Screening crystals of space group I-42m by volume per atom

There are 14 candidates, all crystals of space group I-42m. The goal is a volume per atom of 19.813 Å³, with a tolerance of 0.800 Å³. Calculations use r2SCAN in the unnamed code, one crystal at a time. The table below gives the known mean atomic mass of each candidate.

```
candidate  mean atomic mass (u)
In4Bi3P                  139.65
B4As3N                    35.25
AlB3Sb4                   68.31
Ga3BAs4                   64.96
B4AsN3                    20.02
Ga4As3P                   66.83
Al3GaSb4                  79.71
Cd3HgS4                   83.26
Ga4AsN3                   49.48
BeHg3Te4                 140.15
BeCu2SiS4                 36.55
Ga4SbAs3                  78.18
Mg3ZnS4                   33.32
SbS4                      50.00
```

Earlier results cover crystals of space group I-42m. In these, the volume per atom is mostly larger where the mean atomic mass is higher. The search uses this as a guide.

1. The search starts with In4Bi3P. The result is 34.853 Å³.
2. That is too high. The next candidate has a lower mean atomic mass: AlB3Sb4, at 68.31 u. It gives 20.748 Å³.
3. A straight line through the last two results puts the target at a mean atomic mass of about 63.58 u. Of the remaining candidates, Ga3BAs4 comes nearest, at 64.96 u. It gives 20.147 Å³.

This crystal fits the requirement. No further candidates are needed.